Search over biaxial strain in the (001) plane for a target density of TaNbSb2O10 (Pm)

The aim is to find the biaxial strain in the (001) plane at which TaNbSb2O10 (Pm) has a density of 5.948 g/cm³ to within 0.020 g/cm³. Each run is a PET-MAD-S 1.6 calculation in UPET 0.3.1. Calculations are available only at -2.4, -1.2, 0, +1.2 and +2.4 %.

At -2.4 %, the first calculation yields 6.038 g/cm³. The search moves to 0 %, because the value is too high and stretching a crystal usually lowers its density. The result there is 5.855 g/cm³. The last two runs, joined by a straight line, point to about -1.2 %. At -1.2 %, the nearest setting available, the result is 5.939 g/cm³. This meets the target within the tolerance, which ends the search.